Target: a minimum direct gap of 1.13 eV (tolerance 0.05 eV) for Ge3Sn (P-3m1), adjusted through the thickness of a hydrogen-capped film with (10-10) faces. Method: LDA, CP2K. Structural relaxation was carried out beforehand with r2SCAN. Within this data set, the setting takes the values 3.6, 7.2, 10.8 and 14.4 Å only.

Starting at 14.4 Å, the calculation gives 0.16 eV.

An end setting was used first and its value is too low. Only one side is left to search, and 10.8 Å comes next, with 0.29 eV.

The value approached the target but did not reach it. The next run, at 3.6 Å, yields 1.16 eV.

With this result inside the tolerance, the search is complete. It required three runs.

The following table lists all runs in chronological order.

```
thickness (Å)  minimum direct gap (eV)
14.4                              0.16
10.8                              0.29
3.6                               1.16
```